### Screening crystals that contain tantalum for a target density of states near the Fermi level

Using CP2K 2026.2 with PBEsol, the workflow calculates the density of states near the Fermi level of 11 crystals that contain tantalum one by one until it finds a value of 0.65 states/eV per atom, within 0.02 states/eV per atom. The table below lists the mean nearest-neighbour distance of each candidate, as known from earlier calculations.

| candidate | structure | mean nearest-neighbour distance (Å) |
|---|---|---|
| TaCu2BrN2 | P-6m2 | 2.1375 |
| TaVWN3 | Amm2 | 2.1362 |
| TiTa | Cmmm | 2.8109 |
| TaNbSiC | R3m | 2.3076 |
| Ta2PC | P6_3/mmc | 2.2903 |
| TaSbS5 | I4mm | 2.3607 |
| TaAlAgRu | F-43m | 2.7248 |
| TaMo | Cmmm | 2.7355 |
| Ta2Cu2P3Cl3 | Amm2 | 2.3793 |
| TaMoN2 | Imm2 | 2.1722 |
| TaC | P3m1 | 2.0638 |

Among crystals that contain tantalum, earlier results show that those with a larger mean nearest-neighbour distance mostly have a higher density of states near the Fermi level. This guides the choice of the next candidate.

The first calculation, for TaVWN3, yields 0.40 states/eV per atom. Since the result lies below the target, a crystal with a larger mean nearest-neighbour distance is taken next: TaNbSiC, at 2.3076 Å, which gives 0.65 states/eV per atom. The result matches the target of 0.65 states/eV per atom within the tolerance, so the search stops with this crystal.